**Searching among crystals of three elements for a given band gap**

Which of 12 crystals of three elements has a band gap of 5.9 eV, within 0.2 eV? To find out, the band gap is calculated with G0W0@r2SCAN in VASP for one candidate at a time. Geometries were taken from an earlier relaxation with HSE06+D3.

Already available for all candidates is the mean atomic mass, listed in the following table.

```
candidate	mean atomic mass (u)
AuCN (R3m)	74.33
CaCl2O4 (Ccce)	25.00
Ga8Se5S3 (P3m1)	65.55
AgCN (R3m)	44.63
Mo4Se7S (R3m)	80.72
AlIn2Se3 (P1)	82.26
AlSbI6 (C2/m)	113.77
Al2TeSe (P-6m2)	65.13
GaHgCl4 (P-1)	68.69
In2TeSe (P-3m1)	109.05
CuCN (R3m)	29.85
FeC5O5 (C2/c)	17.81
```

For crystals of three elements, earlier results link a higher mean atomic mass to a smaller band gap in most cases. The choice of the next candidate follows this rule. The first candidate is FeC5O5, whose band gap comes out at 6.3 eV. The result lies above the target. The next candidate therefore has a higher mean atomic mass, namely CaCl2O4 at 25.00 u, and gives 5.9 eV. With this result inside the tolerance, the search among the crystals stops here.